**Picking out one of the crystals of space group Pm that contain selenium by its maximum zone-centre phonon frequency without LO shift**

Out of 9 crystals of space group Pm that contain selenium, which one has a maximum zone-centre phonon frequency without LO shift of 201.44 cm⁻¹, within 5.00 cm⁻¹? We calculate maximum zone-centre phonon frequency without LO shift one candidate at a time with rVV10 in the unnamed plane-wave code. What we do know up front is the mean atomic mass of every candidate:

```
candidate    mean atomic mass (u)
Sn4TeSeS2                   93.19
Ge4Se3S                     69.94
ReMoSeS3                    76.22
As3PSe6                     72.96
Ge3SnTe2Se2                 93.72
Pb4Te2SeS                  149.38
Cd3SnTe2Se2                108.64
Ga4Te3Se                    92.58
Ge4TeSe2S                   76.02
```

So to pick the next candidate, we lean on what earlier results show for crystals of space group Pm that contain selenium: those with a higher mean atomic mass mostly have a lower maximum zone-centre phonon frequency without LO shift. The first candidate is Ge4TeSe2S, which gives 272.58 cm⁻¹. Too high. Next is Ge3SnTe2Se2, whose mean atomic mass is higher at 93.72 u, and it gives 189.12 cm⁻¹. From a straight line through the last two results, the target sits at about 91.11 u in mean atomic mass. Nearest of the remaining candidates is Ga4Te3Se (92.58 u), which gives 267.43 cm⁻¹. The value being too high, the search turns to Sn4TeSeS2, which has a higher mean atomic mass (93.19 u). Its calculated value is 242.99 cm⁻¹. Think of it as a window on mean atomic mass, from 93.19 u up to 93.72 u. The results so far, together with the rule behind the search, say the crystal for 201.44 cm⁻¹ belongs in there. No candidate we still have untried is inside the window. Ge3SnTe2Se2 is the closest, with 189.12 cm⁻¹.